The question is at which pressure the mean nearest-neighbour distance of LaB6 (Pm-3m) reaches 1.839 Å, within 0.001 Å. We answer it with PBEsol calculations in VASP 6.6.1. The set of possible runs is limited to 0, 2, 4, 6 and 8 GPa.

Our first setting is 0 GPa, and it gives 1.847 Å. The current value is too high. It is known that pressure usually brings the atoms closer together. Following that, the next setting is 2 GPa, with a result of 1.839 Å. This result is within the tolerance, which ends the search.